# Finding the biaxial strain in the (100) plane that gives Cu2SiSe3 (Cc) a chosen minimum direct gap

The question is at which biaxial strain in the (100) plane the minimum direct gap of Cu2SiSe3 (Cc) reaches 1.09 eV, within 0.02 eV. Calculations with HSE06 in VASP 6.6.1 are used to answer it. Before these calculations, all structures had been relaxed with r2SCAN. Runs can be carried out at 0, +1.5, +3 and +4.5 %, and at no other setting.

A first run at 0 % gives 1.43 eV. The first run used an extreme setting, and its value was too high. Only settings on one side therefore remain. The next run uses +1.5 %. It gives 1.32 eV. A straight line through the last two runs reaches the target at about +4.6 %. The nearest available setting is +4.5 %, which gives 1.09 eV. This lies within the tolerance of the target, and the search ends.